**Finding the strain along [0001] under uniaxial stress that gives AlAu2Sn (P-6m2) a set volume per atom**

At which strain along [0001] under uniaxial stress does the volume per atom of AlAu2Sn (P-6m2) come to 20.22 Å³, within 0.01 Å³? We find out with PBEsol in VASP. Our data set gives results at -2.25, -1.5, -0.75 and 0 % only.

The first run, at 0 %, gives 20.27 Å³. Our current result is too high. Because stretching a crystal usually gives it more volume, we choose -0.75 % next. That run gives 20.22 Å³. This is close enough. We end the search here.